### A target band gap among crystals that contain germanium

The question is which of 13 crystals that contain germanium reaches a band gap of 5.5 eV, to within 0.2 eV. Each candidate is calculated in turn using SCAN in GPAW 26.7.0. The crystal structures had been relaxed with r2SCAN before these calculations.

Each candidate's mean atomic mass is known in advance and is given in the following table.

```
candidate    structure  mean atomic mass (u)
Ge3SnO8           P2/m                 38.72
TaAlSiGeO8       I-4m2                 36.39
Si3Ge             P3m1                 39.22
Hf2Ge           I4/mcm                143.20
SiGeS2O2            C2                 32.81
Ge2TeSe             Cm                 87.96
Ti4AlSi4Ge3         C2                 45.72
WMoSiGe3          Amm2                 87.63
TiGe3O8           C2/m                 32.81
Si3Ge             Pmma                 39.22
Ni3PdSi3Ge          Pm                 54.92
Si3GeO8           P3m1                 23.74
Ge6Te3Se2S        C2/m                 84.05
```

Among crystals that contain germanium, a higher mean atomic mass has mostly come with a smaller band gap in earlier results. The search used this to decide which candidate to try. Starting with SiGeS2O2, the calculated band gap is 3.1 eV. Since the value is too low, the next candidate is Si3GeO8, with a lower mean atomic mass of 23.74 u. Its result is 5.5 eV. The result matches the target of 5.5 eV within the tolerance, so this crystal is the one sought.